Adjustment of biaxial strain in its plane to obtain a given minimum direct gap in GeSb2Te4 (single layer)

The search described here concerns the biaxial strain in its plane at which the minimum direct gap of GeSb2Te4 (single layer) attains 0.614 eV, allowing a deviation of 0.006 eV. It relies on calculations with PBE, run in CP2K. Calculations can be performed only at the following settings: -2, -1, 0 and +1 %.

At 0 %, the first run produces a value of 0.549 eV. As the value is too low and the direction of change is not yet known, a second run at -1 % is performed, with a result of 0.580 eV. A linear estimate based on the last two results places the target near -2.1 %. The run is therefore made at -2 %, the closest available setting, and yields 0.616 eV. This value lies within the tolerance, and the search concludes.